### Adjusting the pressure to set the mean nearest-neighbour distance of SrCaO2 (R-3m)

We determine, through calculations with CHGNet 0.3.0 in the chgnet package, the pressure at which the mean nearest-neighbour distance of SrCaO2 (R-3m) equals 2.448 Å within 0.003 Å. Runs were possible at 0, 2, 4 and 6 GPa and at no other settings, which limits the question to these points.

At 0 GPa, the initial run gives 2.489 Å. The value so far was too high. Because pressure usually brings the atoms closer together, the next run used 2 GPa, which gave 2.470 Å. Drawing a straight line through the last two results places the target near 4.3 GPa. The run at 4 GPa, the nearest possible setting, gives 2.454 Å. The last step went the right way but not far enough, so the next run is at 6 GPa, further on. It gives 2.439 Å. Neither 4 GPa nor 6 GPa meets the target within the tolerance, even though these neighbouring settings give results on either side of 2.448 Å. The smaller deviation belongs to 4 GPa, which gives 2.454 Å, while a straight line between the two results reaches the target near 4.8 GPa.